The aim is to find the share of Ni replaced by Co at which MnNi6Pt (Fm-3m) has a bulk modulus of 178.9 GPa, to within 2.0 GPa. Calculations were carried out with MACE-MPA-0 in MACE 0.3.16. The setting may take the values 33.3, 66.7, 83.3 and 100 % and no others.

The value obtained at 100 %, the starting point, is 169.8 GPa. With the first run at the outermost setting and its value too low, only settings on the opposite side are left to consider. The next run, at 83.3 %, gives 180.2 GPa.

The tolerance is satisfied with this run, which concludes the search after two runs. Between the runs, interpolation gives about 85.4 % as the setting for precisely 178.9 GPa.